### Finding the biaxial strain in the (010) plane that gives WMo3Te8 (Imm2) the band gap we want

For WMo3Te8 (Imm2), we look for the biaxial strain in the (010) plane that brings the band gap to 0.71 eV, within 0.01 eV. Each run uses rev-vdW-DF2 in CP2K 2026.2. The settings we can actually compute are -0.75, 0, +0.75 and +1.5 %, and that is the full list.

The first run, at -0.75 %, gives 0.78 eV. Starting at an end of the range, we get a value that is too high. That leaves one direction to search in. 0 % comes next and gives 0.75 eV. A straight line through the last two runs hits the target at about +1.00 %. The nearest setting we can use is +0.75 %, and it gives 0.72 eV. Close enough: the result sits within the tolerance, so the search ends here.